## Target density of states at the Fermi level within a group of elemental crystals

Among 9 elemental crystals, which one has a density of states at the Fermi level of 2.159 states/eV per atom, within 0.030 states/eV per atom? PBE calculations in ABINIT 10.8.3 are run for one candidate at a time. Known volume per atom, taken from earlier calculations, per candidate:

| candidate | volume per atom (Å³) |
|---|---|
| Al (I4/mmm) | 17.0 |
| Au (bcc) | 18.0 |
| Pt (bcc) | 15.9 |
| Al (Cmcm) | 17.7 |
| Al (hcp) | 16.6 |
| Al (fcc) | 16.5 |
| Pt (fcc) | 15.7 |
| Sb (Pm-3m) | 30.1 |
| Mo (bcc) | 15.8 |

For elemental crystals, earlier results indicate that the density of states at the Fermi level is mostly lower where the volume per atom is larger. The search uses this to decide which candidate to try. The search starts with Sb. The result is 0.492 states/eV per atom. That is too low. So the next candidate has a smaller volume per atom: Al (hcp), with 16.6 Å³. It gives 0.423 states/eV per atom. For Al (hcp), the value moved the wrong way. The volume per atom is not the only factor. The search goes on. Since the result is too low, we go to a smaller volume per atom: Pt (fcc), at 15.7 Å³, gives 2.139 states/eV per atom. Result: Pt (fcc), with 2.139 states/eV per atom. This meets the target.